Which uniaxial strain along z gives CsSnI3 (cubic perovskite) a shortest interatomic distance of 3.063 Å? We accept results within 0.007 Å. The calculations use the unnamed code with PBE. Only a fixed set of settings can be used. These are -3, -1.8, -1.2 and 0 %.

The first setting is 0 %. It gives 3.136 Å. With the value too high, and knowing that stretching a crystal usually moves its atoms apart, we choose −1.2 %. This run gives 3.098 Å. A straight line through the last two runs reaches the target at about −2.31 %. The nearest available setting is −1.8 %. It gives 3.079 Å. We moved the right way but not far enough. At −3 % we get 3.042 Å. There is no setting between −3 % and −1.8 %. The target, 3.063 Å, falls between their results, but neither is close enough. The best we can do is −1.8 %, which gives 3.079 Å. If the value changed linearly between the two, it would reach the target at about −2.32 %.